**Target minimum direct gap of WMo3S8 (Pmm2): scan over biaxial strain in the (010) plane**

The question was at which biaxial strain in the (010) plane the minimum direct gap of WMo3S8 (Pmm2) would come to 1.21 eV, with a tolerance of 0.03 eV. Calculations with optB86b-vdW in VASP were used to answer it. The geometries came from an earlier relaxation with r2SCAN+rVV10. Calculations were possible only at 0, +1, +2 and +3 %, so the search was restricted to these settings.

Starting at 0 %, the calculation returned 1.54 eV.

The opening run sat at one end of the range of settings, and its result was too high. That left settings on one side only, and the run at +2 % that followed gave 1.19 eV.

That result was close enough to 1.21 eV, so the search stopped after two runs.